### Search among crystals that contain oxygen by band gap

Calculations with mBJ in VASP, done for one candidate at a time, are used to find which of 12 crystals that contain oxygen has a band gap of 3.444 eV, within 0.100 eV. With PBE, the crystal structures had been relaxed prior to the calculations reported here. Below, each candidate appears with its known mean atomic mass.

| candidate | structure | mean atomic mass (u) |
|---|---|---|
| SrSnB2O6 | R-3 | 32.4 |
| Ag6MoSiO8 | R3 | 56.2 |
| ZrSnPb2O6 | P4mm | 72.0 |
| CdTiO3 | R-3 | 41.7 |
| Mg2SiGeO6 | Cm | 24.5 |
| HfSiO4 | P2 | 45.1 |
| NbGaSn2O6 | P4/mmm | 49.6 |
| Ba3SrZr4O12 | Pm | 52.8 |
| HgSiO3 | C2/m | 55.3 |
| Ba2ZrTiO6 | P4mm | 51.0 |
| Na2Sr6BiSbO12 | R-3 | 49.7 |
| ZnBeO2 | Cm | 26.6 |

Guiding the choice is a trend seen in earlier results for crystals that contain oxygen: a higher mean atomic mass mostly goes with a smaller band gap. Starting with SrSnB2O6, the calculation gives 5.225 eV. With the value above the target, HfSiO4 is tried next for its higher mean atomic mass of 45.1 u. The result is 7.435 eV. Against the rule of thumb, HfSiO4 moved the result away from the target. Clearly the mean atomic mass is not the only factor, and the search goes on. The next candidate, ZrSnPb2O6, has a higher mean atomic mass (72.0 u), as the last result was too high. It gives 3.381 eV. With this crystal found, the search is complete after three runs.